## Searching among crystals of space group R-3m for a wanted electronic permittivity

We search 11 crystals of space group R-3m for an electronic permittivity of 4.4, within 0.1, running PBEsol in the unnamed code for one candidate at a time.

Earlier calculations give the following values of band gap for the candidates:

| candidate | band gap (eV) |
|---|---|
| Cs4GeSnCl12 | 2.3 |
| Na2IF | 1.8 |
| Ca2AuBrO2 | 2.8 |
| LiScO2 | 3.8 |
| Sc3GaN4 | 0.4 |
| BaSrTe2 | 1.5 |
| BaTiF6 | 4.5 |
| Zn2GaIn3O8 | 1.4 |
| MgSiN2 | 4.3 |
| Ba2CuO2F | 2.2 |
| NaYSe2 | 1.7 |

The choice is guided by earlier results for crystals of space group R-3m, where a larger band gap mostly went along with a lower electronic permittivity.

1. The calculation for Zn2GaIn3O8, our first candidate, gives an electronic permittivity of 4.7.
2. That result is too high, so a crystal with a larger band gap comes next: BaSrTe2, whose band gap is 1.5 eV. It gives 6.3.
3. The rule of thumb fails for BaSrTe2, whose result moved away from the target. The band gap alone does not settle it, so we keep going. With the result above the target, I move to Ca2AuBrO2, whose band gap of 2.8 eV is larger. The calculation gives 4.4.

This is the crystal we were looking for, so the search ends here.